This section records a search among 14 crystals that contain cadmium for one with a maximum zone-centre phonon frequency without LO shift of 521.8 cm⁻¹, with a tolerance of 20.0 cm⁻¹. Candidates are calculated one after another with SevenNet-0 using SevenNet. The table below gives the volume per atom of each candidate, taken from earlier calculations.

| candidate | structure | volume per atom (Å³) |
|---|---|---|
| MgZnCd2O4 | Pm | 14.435 |
| MgZn5Cd2Se8 | P3m1 | 25.586 |
| CdW2SnO8 | P2 | 14.042 |
| CdPbSeS | R3m | 25.196 |
| ZnCdSi2O6 | C2/c | 11.829 |
| Mg3CdGe4O8 | Pm | 15.220 |
| Sc2Al3InCd3O12 | Cm | 12.389 |
| ZnAlCd | P4mm | 19.351 |
| CdPb5Se6 | C2/m | 28.951 |
| Cd2CuGeO4 | Cm | 14.279 |
| Mg5Cd3S8 | P-4 | 24.212 |
| YInCd2O5 | P6_3/mmc | 15.737 |
| Li2CdSi | Heusler | 15.871 |
| ZnCd4O5 | R-3m | 12.942 |

For crystals that contain cadmium, previous results indicate that the volume per atom and the maximum zone-centre phonon frequency without LO shift tend to move in opposite directions, a larger volume per atom mostly accompanying a lower maximum zone-centre phonon frequency without LO shift. The next candidate is chosen with this in mind.

The search starts with ZnCdSi2O6, which gives 987.2 cm⁻¹.

The value is too high. A crystal with a larger volume per atom is taken next, Mg5Cd3S8 (24.212 Å³), and gives 343.1 cm⁻¹.

A linear estimate from the last two results places the target at a volume per atom of about 20.776 Å³. The nearest remaining candidate is ZnAlCd, at 19.351 Å³, which yields 228.4 cm⁻¹.

The result for ZnAlCd moved away from the target, against the rule of thumb, so volume per atom is not all that counts. The search continues. Since the result falls short of the target, Sc2Al3InCd3O12 is chosen next for its smaller volume per atom of 12.389 Å³. Its value is 643.4 cm⁻¹.

Joining the last two results by a straight line gives a volume per atom of about 14.429 Å³ for the target. MgZnCd2O4, with 14.435 Å³, is the closest of those remaining and gives 516.3 cm⁻¹.

The search therefore ends here, after five runs, with this crystal as the answer.